This search runs through 9 crystals that contain aluminium, one calculation at a time, until one has a bulk modulus of 123.77 GPa, within 5.00 GPa. All calculations use SevenNet-0 in SevenNet 0.13.0. Earlier calculations already provide the volume per atom of each candidate, as listed below.

| candidate | volume per atom (Å³) |
|---|---|
| ZrAlW2C4 (C2/m) | 11.1 |
| Al3AsN2 (P3m1) | 13.5 |
| Y3AlN4 (R-3m) | 13.2 |
| Al3Ga2BiAs4 (R3m) | 25.2 |
| GdY3Al4O12 (Pm) | 10.5 |
| Al2In3As5 (Imm2) | 27.0 |
| AlCuSe2 (Pmn2_1) | 22.4 |
| Al2Ni (antifluorite) | 14.9 |
| Al3GaH12 (R-3m) | 11.8 |

Earlier results for crystals that contain aluminium show that those with a larger volume per atom mostly have a lower bulk modulus. This trend guides the choice among the candidates. We start with Y3AlN4. Its bulk modulus is 172.66 GPa. This is too high, so the next candidate should have a larger volume per atom: Al2Ni, with 14.9 Å³. It gives 126.71 GPa. This is close enough to the target of 123.77 GPa, so this crystal is the one the search was looking for, found after two runs.